# In6As4PN (Pmm2): determination of the biaxial strain in the (001) plane required for a specified mean nearest-neighbour distance

We require the biaxial strain in the (001) plane that brings the mean nearest-neighbour distance of In6As4PN (Pmm2) to 2.4688 Å (tolerance 0.0010 Å). Runs were made with tblite at the GFN1-xTB level. Calculations can only be run at the following settings: -2.4, -1.2, 0, +1.2 and +2.4 %.

The initial run was made at 0 % and gave 2.4749 Å. The value so far is too high. Since stretching a crystal usually moves its atoms apart, the next setting is -2.4 %, on the side this indicates. It gives 2.4624 Å. On a linear estimate the target lies at roughly -1.2 %, so the next run was at -1.2 %. It gives 2.4687 Å. That is close enough to the target, and the search stops at this point.